# Screening crystals that contain arsenic for a target minimum direct gap

To find which of 8 crystals that contain arsenic reaches a minimum direct gap of 0.373 eV, to within 0.080 eV, the candidates go through r2SCAN calculations in VASP one at a time.

The following table lists the formation energy of the candidates, known from earlier calculations.

| candidate | formation energy (eV/atom) |
|---|---|
| Al2InBAs4 (Cm) | -0.230 |
| Tl3AsSe2S (Cm) | -0.389 |
| Mg2As2O7 (C2/m) | -2.086 |
| In4AsP3 (Pmm2) | -0.372 |
| SrCa2As2 (P-3m1) | -1.401 |
| Al3Ga2AsP4 (Imm2) | -0.628 |
| Al3Ga2InAs6 (P31m) | -0.520 |
| Al2In4B2Sb3As5 (C2) | -0.105 |

Within crystals that contain arsenic, earlier results link a higher formation energy to a smaller minimum direct gap in most cases. That link steers the choice. The search starts with Al3Ga2InAs6, whose minimum direct gap turns out to be 1.262 eV. That is too high, so the next candidate should have a higher formation energy: Al2In4B2Sb3As5, at -0.105 eV/atom. It gives 0.163 eV. A linear estimate from the last two results points to a formation energy near -0.184 eV/atom. The closest remaining candidate is Al2InBAs4, with -0.230 eV/atom, and its result is 0.281 eV. If the last two results are joined by a straight line, the target falls at a formation energy of roughly -0.327 eV/atom. Of the remaining crystals, In4AsP3 (-0.372 eV/atom) is nearest, and it yields 0.754 eV. Across four runs, the results and the guiding rule narrowed the likely formation energy of the wanted crystal to between -0.372 eV/atom and -0.230 eV/atom. Yet the list of untried candidates holds none in that range. The search therefore closes with Al2InBAs4 as the closest result, at 0.281 eV.